Find the pressure for which the minimum direct gap of BiFeO3 (R3c) is 2.015 eV, to within 0.005 eV. The minimum direct gap comes from PBEsol+U calculations in SIESTA. The available settings are 0, 1.5, 3, 4.5 and 6 GPa. There are no runs at any other setting.

The first run is at 0 GPa and gives 2.102 eV. We started at one end of the settings and landed too high. So the search continues on the only side left, with 1.5 GPa, giving 2.077 eV.

That moved toward the target without reaching it. The next run, further on at 4.5 GPa, gives 2.026 eV. Same direction, one step further: 6 GPa, with 1.999 eV. So the target of 2.015 eV is bracketed by the neighbours 4.5 GPa and 6 GPa, yet both fall outside the tolerance. That ends the search with no setting found. 4.5 GPa is closest, giving 2.026 eV. On a straight line between the two, the target would sit at about 5.1 GPa.

The table lists every run described above, in the order in which they were made.

```
pressure (GPa)  minimum direct gap (eV)
0                                 2.102
1.5                               2.077
4.5                               2.026
6                                 1.999
```